We look for the strain along [001] under uniaxial stress that brings the mean nearest-neighbour distance of Co3Ni2Si10 (C2/m) to 2.278 Å, with a tolerance of 0.001 Å, using PBEsol calculations in VASP 6.6.1. Calculations can only be run at the following settings: -2, -1, 0, +1 and +2 %.

The first calculation is made at 0 % and gives 2.286 Å.

Our value is too high. It is known that stretching a crystal usually moves its atoms apart, so the search continues with −1 %. This gives 2.278 Å.

As this falls within the tolerance, we stop the search, having made two runs in total.